For LiScO2 (P4_12_12), the question is which thickness of a film with (001) faces brings the minimum direct gap to 3.920 eV, within 0.010 eV. This is answered by calculations with rSCAN in VASP. Prior to these calculations, the structures were relaxed with r2SCAN. Runs are limited to 4.9, 6.6, 8.2 and 9.9 Å, and no intermediate settings are available.

A first calculation is made at 8.2 Å and gives 3.886 eV. As the result is too low and the direction of change is not yet known, a second calculation follows at 4.9 Å. It yields 3.645 eV. The last step went the wrong way, so the next run is at 9.9 Å, on the other side. It gives 3.917 eV. This agrees with the target of 3.920 eV within the tolerance, and the search ends after three runs.